**A hunt through sheets that contain sulfur for a given electron affinity**

Which of 12 sheets that contain sulfur has an electron affinity of 5.55 eV, within 0.08 eV? We calculate the electron affinity of one candidate at a time with rev-vdW-DF2 in Quantum ESPRESSO. From earlier calculations, the band gap of each candidate is known. The values are as follows.

<table>
<tr><th>candidate</th><th>form</th><th>band gap (eV)</th></tr>
<tr><td>Pt3Se4S2</td><td>2 layers</td><td>0.467</td></tr>
<tr><td>CdSnP2S6</td><td>single layer</td><td>1.932</td></tr>
<tr><td>Sn2SbS2I3</td><td>2 layers</td><td>0.961</td></tr>
<tr><td>Sn3Se2S4</td><td>single layer</td><td>0.903</td></tr>
<tr><td>ZrSeS</td><td>4 layers</td><td>0.552</td></tr>
<tr><td>HfS2</td><td>single layer</td><td>1.083</td></tr>
<tr><td>Ga2SeS</td><td>single layer</td><td>2.099</td></tr>
<tr><td>Hf4TiSnS12</td><td>single layer</td><td>0.464</td></tr>
<tr><td>ZrS2</td><td>5 layers</td><td>0.873</td></tr>
<tr><td>HfSnS4</td><td>single layer</td><td>0.267</td></tr>
<tr><td>Hf2TiS6</td><td>2 layers</td><td>0.636</td></tr>
<tr><td>ZrHfSe3S</td><td>3 layers</td><td>0.409</td></tr>
</table>

Among sheets that contain sulfur, a larger band gap mostly goes with a smaller electron affinity, according to earlier results. The search uses this to pick its next candidate.

For Hf4TiSnS12, the first candidate, the calculation returns 6.06 eV. Too high. We turn to ZrS2, whose band gap is larger at 0.873 eV, and obtain 5.60 eV. This crystal fits the target, and the search finishes after two runs.